Let's search 10 crystals that contain scandium for one whose formation energy comes to -1.4390 eV/atom, within 0.0600 eV/atom, calculating one candidate at a time with SCAN+rVV10 in VASP. Earlier calculations have the volume per atom for all the candidates, listed below.

| candidate | volume per atom (Å³) |
|---|---|
| ScSiSe3 (P-31m) | 24.539 |
| ScSiTe3 (P-31m) | 30.567 |
| ScRhSe (half-Heusler) | 18.268 |
| ScTaPb2O6 (Pmm2) | 13.634 |
| ScRhS (half-Heusler) | 16.918 |
| ScInSeS (R3m) | 24.285 |
| ScRhTe (half-Heusler) | 20.114 |
| ScVO4 (I4_1/amd) | 11.675 |
| ScSiS3 (P-31m) | 21.394 |
| ScTaSn2O6 (Fm-3m) | 13.226 |

Going by earlier results for crystals that contain scandium, those whose volume per atom is larger mostly have a formation energy that is higher. That steers the next pick. The first candidate is ScSiSe3, and it gives -1.1856 eV/atom. That is too high, so a crystal with a smaller volume per atom comes next: ScSiS3, with a volume per atom of 21.394 Å³. It gives -1.4560 eV/atom. So the search is over, since this crystal is the one being looked for.